**Finding the share of Ru replaced by Co that gives TiNbRu2 (P4/mmm) its target density**

Task for TiNbRu2 (P4/mmm): tune the share of Ru replaced by Co until the density hits 8.39 g/cm³, within 0.08 g/cm³. All runs use PBEsol in VASP. The setup allows runs at 0, 25, 50, 75 and 100 % and at no other settings.

At 25 % the calculation returns 9.18 g/cm³.

Above target, direction unknown. Second run at 75 %: 8.40 g/cm³.

The result falls within the tolerance, and the search ends.